**Target density of states near the Fermi level for Ti3MoSi3Ge (Pm): scan of biaxial strain in the (001) plane**

Calculations with PBEsol in SIESTA determine the biaxial strain in the (001) plane that brings the density of states near the Fermi level of Ti3MoSi3Ge (Pm) to 0.60 states/eV per atom within 0.01 states/eV per atom. Crystal structures relaxed with PBE before these calculations. Runs are possible only at -1.5, 0, +1.5 and +3 %.

Starting at 0 %, the result is 0.63 states/eV per atom. The result is too high, but a single run does not give the direction. At -1.5 %: 0.60 states/eV per atom. The search is complete after two runs, as this result lies within tolerance.